## Protocol: the biaxial strain in the (11-20) plane needed for a target mean nearest-neighbour distance of GaAs (wurtzite)

Aim: the biaxial strain in the (11-20) plane that brings the mean nearest-neighbour distance of GaAs (wurtzite) to 2.5045 Å, within 0.0030 Å. Method: GFN1-xTB in tblite 0.8.0. My calculations are restricted to the settings -3, -1.5, 0, +1.5 and +3 %, so I cannot evaluate any value in between.

The first run, at −3 %, gives 2.4565 Å. So far the value is too low. It is known that stretching a crystal usually moves its atoms apart. I therefore choose −1.5 % as the next setting and obtain 2.4750 Å. I estimate the target at about +0.9 % with a straight line through the previous two runs. Running at +1.5 %, the nearest setting, I obtain 2.5057 Å. The result lies within the tolerance. I end the search after three runs.